Target: a volume per atom of 16.42 Å³ ± 0.07 Å³ for Zr2ZnInNi (Cmmm). Parameter varied: pressure. Method: PET-OMAD-S, UPET. The available settings are limited to 0, 2.5, 5 and 10 GPa, and each run uses one of these.

First setting: 0 GPa. Result: 17.71 Å³. At this stage the result is too high, and pressure lowers the volume per atom. Setting 2.5 GPa is therefore run next. It gives 17.34 Å³. Drawing a straight line through the two latest results puts the target near 8.7 GPa, so the next run is at 10 GPa. It gives 16.41 Å³. This is within the tolerance, and the search ends.